For Si (diamond), the thickness of a hydrogen-capped film with (111) faces is sought at which the minimum direct gap equals 1.617 eV within 0.020 eV. All runs use PBEsol in Quantum ESPRESSO 7.5. The data cover the settings 6.3, 9.4, 12.6 and 15.7 Å and no others.

A first calculation at 9.4 Å returns 1.761 eV.

This is too high. A single run does not show which way to go, so a second run is made at 15.7 Å. It gives 1.612 eV. The search is complete after two runs, since the result lies within the tolerance.